The strain along [001] under uniaxial stress required for the volume per atom of Fe2Ni5Pt (Pmm2) to reach 11.349 Å³, within a tolerance of 0.005 Å³, is located by a series of PBEsol runs in VASP. Calculations were restricted to 0, +1, +2 and +3 %.

The search is started at +1 %, where 11.313 Å³ is obtained. +2 % was tried next, because the value so far was too low and stretching a crystal usually gives it more volume. It gave 11.346 Å³. With this value, the target of 11.349 Å³ is reached within the tolerance after two runs, and the search was stopped.